The task in this entry is to find the pressure at which the volume per atom of Cu4AgAs3S4 (Pm) comes to 17.48 Å³, with a tolerance of 0.10 Å³. I use PBE in VASP. The available settings are limited to 0, 2, 4 and 8 GPa. No other settings can be run.

Beginning with 4 GPa, I get 18.50 Å³.

The value so far is too high. Since pressure lowers the volume per atom, I move to 8 GPa, which gives 17.49 Å³.

With this value inside the tolerance, the search is complete after two runs.